# Screening crystals of space group P-3m1 that contain oxygen by density

We look for a crystal with a density of 4.3 g/cm³, give or take 0.1 g/cm³, among 13 crystals of space group P-3m1 that contain oxygen. Each candidate is calculated in turn with vdW-DF-C09 in SIESTA 5.4.2.

For every candidate we already know the mean atomic mass, as listed below.

```
candidate  mean atomic mass (u)
Sc2Ge2O5                     35
ScGaCu2O4                    38
GaInCu2O4                    47
Al2GaInO6                    33
NiH2O2                       19
Sc2GaInO6                    37
FeNi2O3                      37
In2O3                        56
La2O3                        65
Lu2O3                        80
CdH2O2                       29
Lu2GaInO6                    63
Y2GaInO6                     46
```

Earlier results suggest a useful rule for crystals of space group P-3m1 that contain oxygen: those with a higher mean atomic mass mostly have a higher density. The search followed this rule.

First we calculate GaInCu2O4 and obtain 6.3 g/cm³. To bring the value down, we take CdH2O2, which has a lower mean atomic mass (29 u). This gives 5.1 g/cm³. Too high, so we move to a lower mean atomic mass. The candidate NiH2O2 has 19 u and gives 4.3 g/cm³. This is the crystal we were looking for, so the search ends here.